A search over pressure for a chosen lattice parameter b of LiFeAgTe2 (C2/m)

Calculations with MACE-MPA-0 in MACE were used to determine at which pressure the lattice parameter b of LiFeAgTe2 (C2/m) came to 7.754 Å, within 0.007 Å. Runs were possible at 0, 1.5, 3 and 6 GPa and at no intermediate or further settings.

Starting at 0 GPa, the first result was 7.614 Å.

At the outermost setting the value was too low. This left the settings on one side only, and of these 3 GPa was taken next. It gave 7.733 Å.

The result had moved towards the target but fell short, and the next run, at 6 GPa, gave 7.753 Å.

This was within the tolerance, and the search ended there.